# Dependence of the minimum direct gap of GaInO3 (R-3) on biaxial strain in the (0001) plane

Target: a minimum direct gap of 3.34 eV for GaInO3 (R-3), to within 0.03 eV. Variable: biaxial strain in the (0001) plane. Calculations: HSE06@PBE, GPAW. The crystal structures were relaxed beforehand with PBEsol. Calculations are available only at -1.6, -0.8, 0, +0.8 and +1.6 %.

Starting at 0 %, the value obtained is 3.47 eV. Above target, direction unknown. A second run at −1.6 % gives 3.57 eV. A straight line through the last two runs reaches the target at about +2.08 %. The nearest available setting is +1.6 %, which gives 3.28 eV. A straight line through the last two results puts the target near +0.94 %. At +0.8 %, the nearest setting available, the value is 3.41 eV. Between the adjacent settings +0.8 % and +1.6 % the result passes the target 3.34 eV, but neither value is within the tolerance. The nearest result belongs to +1.6 % and is 3.28 eV. Interpolating linearly, the target would be reached at about +1.23 %.